Matching a wanted density within crystals of three elements

This search looks among 15 crystals of three elements for one whose density is 11.699 g/cm³ within 0.300 g/cm³, calculating candidates one by one with PBE in CP2K 2026.2. Each candidate's mean atomic mass, already known, appears in the table below.

| candidate | structure | mean atomic mass (u) |
|---|---|---|
| Na3AuO | Pm-3m | 56.4 |
| Al2InSb3 | Imm2 | 89.0 |
| SnTeS | F-43m | 92.8 |
| TiMoS5 | Pm | 43.4 |
| TaNbSi4 | F222 | 64.4 |
| ZrPtSi2 | Pmn2_1 | 85.6 |
| Ta2SiGe | Pmmm | 115.7 |
| CdPtPb | P4/nmm | 171.6 |
| Cd2As2O7 | C2/m | 44.2 |
| Y6SnPb | P4/mmm | 107.4 |
| TiInN2 | P4/mmm | 47.7 |
| TiSiC2 | R3m | 25.0 |
| SrIn2As2 | P6_3/mmc | 93.4 |
| Al5CuPt2 | Pm | 73.6 |
| Si2GeC | P6_3mc | 35.2 |

For crystals of three elements, earlier results indicate that the density is mostly higher where the mean atomic mass is higher, and the search made use of this.

The search starts with TaNbSi4, for which the density is 7.207 g/cm³. To raise the result, we choose a crystal with a higher mean atomic mass, Ta2SiGe at 115.7 u, which gives 11.680 g/cm³. This is the crystal that was sought, and the search ends here.